This experiment searches 10 films with (11-20) faces for a surface energy of 0.32 J/m², allowing 0.07 J/m² either way. Each candidate is calculated separately with PET-OMAD-S, using UPET 0.3.1.

For each candidate, the table lists the mean nearest-neighbour distance obtained in earlier calculations.

| candidate | crystal structure | film | mean nearest-neighbour distance (Å) |
|---|---|---|---|
| AlGa2In2As5(11-20) | R3m | 6.3 Å | 2.500 |
| ZnCdSe2(11-20) | R3m | 10.3 Å | 2.461 |
| CsSbF6(11-20) | R-3 | 4.1 Å | 2.039 |
| AlGaInN3(11-20) | P3m1 | 9.9 Å | 1.915 |
| WMoN2(11-20) | P-6m2 | 7.1 Å | 2.098 |
| Cd2TeSe(11-20) | P3m1 | 4.5 Å | 2.615 |
| Zn3SeS2(11-20) | P3m1 | 5.8 Å | 2.290 |
| GeSnPb3C3(11-20) | P3m1 | 9.9 Å | 2.271 |
| LiBC(11-20) | P6_3/mmc | 6.9 Å | 1.728 |
| AlInP2(11-20) | R3m | 8.1 Å | 2.386 |

Among films with (11-20) faces, a larger mean nearest-neighbour distance has mostly gone together with a lower surface energy in earlier results. The search uses this as a guide.

Zn3SeS2(11-20) is calculated first, and its surface energy is 0.49 J/m². The result lies above the target, which points to a larger mean nearest-neighbour distance. The next candidate is ZnCdSe2(11-20), with 2.461 Å, and it gives 0.32 J/m². The deviation is within the tolerance. The crystal sought has therefore been found after two runs.